Which biaxial strain in the (001) plane brings the volume per atom of Ba2TiSnO6 (Fm-3m) to 13.098 Å³, within 0.020 Å³? The answer is sought with AM05 in SIESTA. Calculations are available only at the following settings: -2.25, -1.5, -0.75 and 0 %.

We start at 0 % and obtain 13.498 Å³. The value so far is too high. Since stretching a crystal usually gives it more volume, the next run moves to -1.5 %, which gives 13.226 Å³.

The linear estimate from the last two runs is about -2.21 %. We take -2.25 %, the nearest setting available, and obtain 13.094 Å³. The result is close enough to the target of 13.098 Å³, and the search stops here.

For reference, the runs are repeated below in the sequence in which they were performed.

\begin{tabular}{lr}
\hline
strain (\%) & volume per atom (Å³) \\
\hline
0 & 13.498 \\
-1.5 & 13.226 \\
-2.25 & 13.094 \\
\hline
\end{tabular}